Screening crystals that contain strontium for a target volume per atom

The target was a volume per atom of 41.7 Å³, within 0.5 Å³, and the candidates were 9 crystals that contain strontium. I calculated them one at a time with PBEsol in the unnamed code. For every candidate the mean atomic mass was already available, as listed below.

| candidate | structure | mean atomic mass (u) |
|---|---|---|
| Sr2AlGaGe2 | Pmm2 | 69.53 |
| SrZrC4 | C2/m | 37.81 |
| SrCd2O3 | Immm | 60.07 |
| BaSrRu2O6 | Amm2 | 52.31 |
| K5BaSrSb3 | I-4m2 | 78.57 |
| SrBiClO2 | Cmcm | 72.81 |
| Ba3SrO4 | Pm-3m | 70.45 |
| BaSrFeBiO6 | F-43m | 58.58 |
| SrSc2SnO6 | R32 | 39.22 |

In earlier results for crystals that contain strontium, the volume per atom was mostly larger when the mean atomic mass was higher, which I used to pick the next candidate.

My first pick was BaSrFeBiO6, with a result of 13.7 Å³.

The result fell short, so the next pick was K5BaSrSb3, which has a higher mean atomic mass (78.57 u). That gave 41.8 Å³.

That was within the tolerance of the target, so this crystal was the one I was looking for.